### Density of Al5InAs5P (Cm) as a function of share of Al replaced by Ga

Calculations with WC in SIESTA 5.4.2 are used to identify the share of Al replaced by Ga that brings the density of Al5InAs5P (Cm) to 4.82 g/cm³, within 0.06 g/cm³. For this purpose, computations are limited to the values 0, 40, 60, 80 and 100 %.

At 0 %, the first run produces a value of 3.83 g/cm³. Because the initial run employed an extreme setting and its result fell short of the target, the search can continue in one direction only. The setting 40 % is taken next and yields 4.33 g/cm³.

A straight line fitted to the last two values meets the target at approximately 79 %. The run at 80 %, the setting closest to this estimate, returns 4.84 g/cm³. The target is thereby reached within the tolerance, and the search closes after three runs.